For NaTi2O3 (P-3m1), we searched for the strain along [11-20] under uniaxial stress yielding a volume per atom of 10.48 Å³ within 0.01 Å³, with each run calculated at the PBE level in VASP 6.6.1. Runs can be carried out only at -3.6, -2.4, -1.2 and 0 %, with no intermediate settings.

A first calculation at −3.6 % gives a value of 10.37 Å³.

With the current value too low, the choice of the next setting follows from the fact that stretching a crystal usually gives it more volume. Accordingly, −1.2 % is calculated next and yields 10.48 Å³.

The result lies close enough to 10.48 Å³ to fall within the tolerance, and no further runs are needed.